**Biaxial strain in the (001) plane as a control parameter for the band gap of Mg4ZrSnO8 (P2/m)**

The aim here is to find the biaxial strain in the (001) plane at which the band gap of Mg4ZrSnO8 (P2/m) equals 2.999 eV to within 0.030 eV. The calculations use rev-vdW-DF2 as implemented in CP2K. Structural relaxation preceded these calculations and was performed with r2SCAN. Calculations are available only at 0, +1.5, +3 and +4.5 %.

At 0 %, the starting point, the value is 3.570 eV. A value that is too high at the extreme setting of the range leaves only one direction open. The search continued with +1.5 % and obtained 3.409 eV. From a linear estimate through the last two points, the target lies at about +5.3 %. The next run therefore uses +4.5 % and gives 2.995 eV. The result is close enough to 2.999 eV to lie within the tolerance, so the search stops here.

Every run mentioned above appears in the following table, ordered as the runs were carried out.

| strain (%) | band gap (eV) |
|---|---|
| 0 | 3.570 |
| 1.5 | 3.409 |
| 4.5 | 2.995 |